# Finding the biaxial strain in the (110) plane at which Cd2SeS (P-4m2) reaches a target density

We sought the biaxial strain in the (110) plane at which the density of Cd2SeS (P-4m2) reaches 5.05 g/cm³, within 0.01 g/cm³, using PBE calculations in VASP. Within this study, runs can be made at -1.5, 0, +1.5 and +3 % and at no other setting.

Starting from 0 %, we obtain 5.00 g/cm³. At this stage the result was too low. It is known that stretching a crystal usually lowers its density, so −1.5 % was chosen next, giving 5.05 g/cm³. Since this result is within the tolerance, no further runs were needed. In total, the search took two runs.